### Finding a crystal with the wanted density among crystals of space group R-3

We look for a crystal with a density of 6.748 g/cm³, give or take 0.100 g/cm³, among 10 crystals of space group R-3. The density is computed for one candidate after another, with MACE-MPA-0 in MACE.

The mean atomic mass of each candidate is known beforehand and is shown below.

| candidate | mean atomic mass (u) |
|---|---|
| TaW6N7 | 98.72 |
| MgRuO3 | 34.67 |
| CaPbC2O6 | 36.73 |
| ZnSnO3 | 46.42 |
| LaZn2SbO6 | 48.74 |
| ZnGeCl6 | 43.84 |
| TiGeO3 | 33.70 |
| ZnGeO3 | 37.20 |
| ZnSiO3 | 28.29 |
| SiGe3O8 | 31.16 |

For crystals of space group R-3, earlier calculations suggest that the mean atomic mass and the density tend to rise together: a higher mean atomic mass mostly means a higher density. That guides which candidate to try.

We start with TiGeO3, which gives a density of 3.815 g/cm³. Too low a value calls for a higher mean atomic mass. The candidate LaZn2SbO6, with 48.74 u, is calculated next and gives 5.790 g/cm³. That is too low, so a crystal with a higher mean atomic mass is next: TaW6N7, whose mean atomic mass is 98.72 u. It gives 15.519 g/cm³. No candidate left to try has a mean atomic mass between 48.74 u and 98.72 u, which is where the results so far and the search rule place the wanted crystal. The search therefore ends without finding it. For reference, the closest value was 5.790 g/cm³, for LaZn2SbO6.